The task is to find the pressure that puts the maximum zone-centre phonon frequency without LO shift of TiC (rock salt) at 482.6 cm⁻¹, with a tolerance of 2.0 cm⁻¹. We calculate with MACE-MPA-0, using MACE. The available settings are 0, 3, 6 and 9 GPa. There are no runs at any other setting.

The first calculation, at 0 GPa, yields 461.0 cm⁻¹. We started at one end of the settings and landed too low. So the search continues on the only side left, with 3 GPa, giving 472.7 cm⁻¹. Draw a straight line through the last two points: it hits the target near 5.5 GPa. We take 6 GPa, the closest setting, and get 483.7 cm⁻¹. Inside the tolerance. The search finishes after three runs.